The task is to pick out, from 11 crystals that contain niobium, a crystal whose formation energy is -2.61 eV/atom within 0.10 eV/atom. Candidates are run one after another with PBEsol in the unnamed plane-wave code. Before starting, the mean atomic mass of each crystal is available, as follows.

\begin{tabular}{lrr}
\hline
candidate & structure & mean atomic mass (u) \\
\hline
TiTaNb2C4 & P4mm & 57.8 \\
SrCa5Nb2O8 & I4/mmm & 37.6 \\
Nb2VRe & P2/m & 105.7 \\
TaNbSe5 & P2/m & 95.5 \\
Zr3NbO8 & Pmmm & 41.2 \\
TaNbO4 & Pmn2\_1 & 56.3 \\
Ti2NbC3 & P-3m1 & 37.4 \\
NbZn2 & cubic Laves & 74.6 \\
Ti2Nb & Cmcm & 62.9 \\
NbPbS2 & P6\_3/mmc & 91.1 \\
Hf2NbMoN4 & I-4m2 & 75.2 \\
\hline
\end{tabular}

For crystals that contain niobium, a higher mean atomic mass has mostly gone with a higher formation energy in earlier results. This guides the choice here.

The first crystal calculated is NbPbS2, giving -0.99 eV/atom. Going to a lower mean atomic mass because the value is too high: TaNbO4, mean atomic mass 56.3 u, result -2.63 eV/atom. This is the crystal sought (target -2.61 eV/atom). Search stopped after two runs.